Search among films with (11-20) faces for a target electron affinity

Sought: one of 12 films with (11-20) faces with an electron affinity of 4.266 eV, within 0.100 eV. Candidates are calculated one at a time with PBEsol in GPAW 26.7.0.

The table gives the band gap of every candidate from earlier calculations.

| candidate | crystal structure | film | band gap (eV) |
|---|---|---|---|
| In3SbAs2(11-20) | P3m1 | 8.8 Å | 0.76 |
| LuF3(11-20) | P-3m1 | 3.9 Å | 6.55 |
| ScAlIn2As4(11-20) | P3m1 | 10.6 Å | 1.14 |
| GeTe(11-20) | R3m | 22.9 Å | 0.42 |
| ZnSiBiAs(11-20) | R3m | 4.2 Å | 0.73 |
| LaLuO3(11-20) | P3m1 | 7.5 Å | 2.83 |
| BaPbS2(11-20) | R-3m | 4.3 Å | 2.52 |
| AlGa2As3(11-20) | P3m1 | 6.0 Å | 0.19 |
| GeC5(11-20) | P3m1 | 8.3 Å | 0.43 |
| RbKZn2P2(11-20) | – | 8 Å, Rb at the surface | 1.31 |
| SiC(11-20) | wurtzite | 6.2 Å, H-capped | 3.25 |
| NaTlF2(11-20) | R-3m | 7.0 Å | 3.09 |

Within films with (11-20) faces, earlier results show band gap and electron affinity mostly moving in opposite directions, a larger band gap with a smaller electron affinity. This guides the search. First candidate: NaTlF2(11-20). Its electron affinity comes out as 2.280 eV. The value falls short of the target, so the next candidate has a smaller band gap. GeTe(11-20), at 0.42 eV, gives 4.221 eV. The target of 4.266 eV is met by GeTe(11-20), at 4.221 eV, after two runs.